What strain along [100] under uniaxial stress gives WMoSi4 (C2/m) the wanted transverse strain

I search for the strain along [100] under uniaxial stress that gives WMoSi4 (C2/m) a transverse strain of 0.44 % (tolerance 0.04 %), calculating with PET-OMat-S in UPET 0.3.1. I can only run the calculations at -2, -1, +1 and +2 %.

I start at +1 %, which gives -0.20 %. The last result is too low, and a crystal that is stretched in one direction usually shrinks across it. I therefore chose -1 % as the next setting. Result: 0.21 %. From a straight line through the last two runs the target should lie at about -2.1 %. At -2 %, the closest I can use, I get 0.43 %. That is inside the tolerance, and I need no further runs.